# Films with (11-20) faces: matching a target electron affinity

Among 8 films with (11-20) faces, one with an electron affinity of 3.36 eV is sought. The tolerance is 0.05 eV. Candidates are calculated one after the other with revPBE+D3(BJ) in VASP. The geometries were not relaxed in these runs. They had been relaxed with PBEsol before. The band gap of every candidate is known from earlier calculations. It is listed below.

<table>
<tr><th>candidate</th><th>crystal structure</th><th>film</th><th>band gap (eV)</th></tr>
<tr><td>GaInP2(11-20)</td><td>P3m1</td><td>8.0 Å</td><td>1.74</td></tr>
<tr><td>KHgSb(11-20)</td><td>P6_3/mmc</td><td>7.2 Å</td><td>0.32</td></tr>
<tr><td>CaLiGaAs2(11-20)</td><td>P3m1</td><td>8.3 Å</td><td>0.72</td></tr>
<tr><td>AlAuTe2(11-20)</td><td>R3m</td><td>4.5 Å</td><td>2.02</td></tr>
<tr><td>Li2AlAuAs2(11-20)</td><td>R3m</td><td>8.5 Å</td><td>0.60</td></tr>
<tr><td>GaInN2(11-20)</td><td>P3m1</td><td>5.0 Å</td><td>0.70</td></tr>
<tr><td>Ca2BrCl3(11-20)</td><td>P-6m2</td><td>11.8 Å</td><td>4.33</td></tr>
<tr><td>Al4SbAsP2(11-20)</td><td>R3m</td><td>10.0 Å</td><td>0.40</td></tr>
</table>

Earlier results for films with (11-20) faces show a trend. Those with a larger band gap mostly have a smaller electron affinity. This guides the choice. The rule applies only to films with (11-20) faces. First candidate: Ca2BrCl3(11-20). The calculation gives 1.84 eV. That is too low. The next candidate has a smaller band gap. It is GaInP2(11-20), with a band gap of 1.74 eV. It gives 3.60 eV. Drawn straight through the last two results, the line meets the target near 2.09 eV in band gap. AlAuTe2(11-20) comes nearest of the rest, at 2.02 eV. The value is 3.35 eV. This is the crystal sought. The search is complete.